### Searching crystals of space group R32 that contain oxygen for a crystal with the band gap I need

The search covers 9 crystals of space group R32 that contain oxygen, looking for a band gap of 2.6 eV within 0.1 eV, and each candidate is calculated individually with PBE0@PBE in GPAW. The crystal structures were relaxed beforehand with PBE. The mean atomic mass is already known for every candidate and is listed below.

| candidate | mean atomic mass (u) |
|---|---|
| SnO2 | 50.24 |
| AlGaO3 | 28.94 |
| BaHfAl2O6 | 46.58 |
| MgZrAl2O6 | 26.55 |
| BaZrAl2O6 | 37.85 |
| GeO2 | 34.88 |
| SrZrAl2O6 | 32.88 |
| CdSnO3 | 55.82 |
| CaZrAl2O6 | 28.13 |

In earlier results for crystals of space group R32 that contain oxygen, those with a higher mean atomic mass have mostly had a smaller band gap, and this guides the choice here.

SnO2 was calculated first and gives a band gap of 4.5 eV. The result is too high, so a crystal whose mean atomic mass is higher comes next. That is CdSnO3 (55.82 u), which gives 2.6 eV. This crystal fits the requirement, so no further candidates need to be checked.